## Finding the biaxial strain in its plane at which GaTe (single layer) reaches a target electron affinity

Using PBE+D3(BJ) in VASP 6.6.1, we searched for the biaxial strain in its plane at which the electron affinity of GaTe (single layer) equalled 3.82 eV within 0.01 eV. Only -0.75, 0, +0.75 and +1.5 % were open to calculation, so the answer had to be chosen from among these values.

Starting at 0 %, we found 3.79 eV. As the first value was too low and its trend unknown, a second run was made at +1.5 %, which gave 3.85 eV. Drawing a straight line through the last two results, we estimated the target at about +0.75 %. We ran at +0.75 %, the nearest available setting, and obtained 3.82 eV. The value was within the tolerance of the target, which ended the search.